Which of 10 crystals of space group P-43m has a band gap of 4.478 eV, within 0.060 eV? Candidates are calculated one at a time, using PBE0@PBE in GPAW. Structure relaxation used a different method: PBEsol.

Each candidate's mean atomic mass is listed below. No calculation is needed for it.

```
candidate,mean atomic mass (u)
Si3SnC4,31
ZnCd3Se4,90
ZnBe3Se4,51
ZnCd3S4,66
Rb4SnS4,65
Na3CaYS4,36
Li2Zn3Te4,80
MgZn3O4,36
Mg3CdS4,39
Li4SO,13
```

The choice is guided by earlier results for crystals of space group P-43m. There, a higher mean atomic mass usually means a smaller band gap.

The first candidate is Li2Zn3Te4. Its band gap comes out at 2.994 eV.

The result is too low. Next is MgZn3O4, with a lower mean atomic mass (36 u). It gives 3.851 eV.

The value lies below the target. A candidate with a lower mean atomic mass is needed. Li4SO, at 13 u, gives 4.495 eV.

The result for Li4SO is 4.495 eV, which meets the target. The search is done.